### Setting the biaxial strain in the (0001) plane to reach a chosen volume per atom in MoS2 (P6_3/mmc)

This section looks at the volume per atom of MoS2 (P6_3/mmc). We look for the biaxial strain in the (0001) plane where it equals 17.605 Å³, within 0.050 Å³. All runs use LDA in CP2K. Only the following settings are possible for the runs: 0, +1.2, +2.4 and +3.6 %.

The first run is at +3.6 %. It gives 17.917 Å³. The value so far is too high. We know that stretching a crystal usually gives it more volume. So the next run used +2.4 %. It gave 17.584 Å³. This is within the tolerance, and the search is finished.